Which of 10 crystals that contain germanium has a minimum direct gap of 4.125 eV, within 0.100 eV? The minimum direct gap is calculated with MS2 in VASP, one candidate at a time. The crystal structures were relaxed beforehand with PBE.

The mean atomic mass, already known, is listed for each candidate:

```
candidate  structure  mean atomic mass (u)
ZrGeO4        Pmn2_1                  38.0
KNaGeAs2        Ima2                  56.9
GeSn3O8         C2/m                  46.4
TiGe3O8         C2/m                  32.8
In2Ge2O7       Fd-3m                  44.3
Si2GeN4           Pm                  26.4
Si2GeN4       P2_1/m                  26.4
K2Ge2Se5      P2_1/m                  68.7
Mg4SiGeO8       P3m1                  23.3
TiGeO3          Amm2                  33.7
```

The choice is guided by earlier results for crystals that contain germanium: a higher mean atomic mass mostly means a smaller minimum direct gap.

For Si2GeN4 (P2_1/m), tried first, the minimum direct gap comes out at 3.834 eV.

Below the target, so a lower mean atomic mass is needed: Mg4SiGeO8, at 23.3 u, gives 4.132 eV.

The result meets 4.125 eV within the tolerance, and this crystal is the one looked for.